Out of 10 crystals that contain oxygen, we want the one with a density of states near the Fermi level of 0.27 states/eV per atom, give or take 0.03 states/eV per atom. Each candidate gets its own LDA run in FLEUR MaX-R8.1. The structures weren't relaxed with the same method. That was done beforehand with rev-vdW-DF2. For each candidate we already know the mean atomic mass. Here it is:

| candidate | structure | mean atomic mass (u) |
|---|---|---|
| Co2SeSO | P-6m2 | 49 |
| CoO2 | CdI2 type | 30 |
| CuSnO2 | P4/nmm | 54 |
| ZnPbO2 | R-3m | 76 |
| Hg2Sb2O5 | P-3m1 | 81 |
| WTeO | P-6m2 | 109 |
| TlAuO2 | P4mm | 108 |
| CuO | wurtzite | 40 |
| W2O5 | Cmmm | 64 |
| Ga2SeSO | P-6m2 | 53 |

Earlier results for crystals that contain oxygen show a pattern. Those with a higher mean atomic mass mostly have a lower density of states near the Fermi level. We use that to pick the next candidate.

1. Start with ZnPbO2. It comes out at 0.04 states/eV per atom.
2. The value is too low, so we move to a lower mean atomic mass. We take W2O5 (64 u) and get 0.26 states/eV per atom.

That matches 0.27 states/eV per atom. This is the one. It took two runs.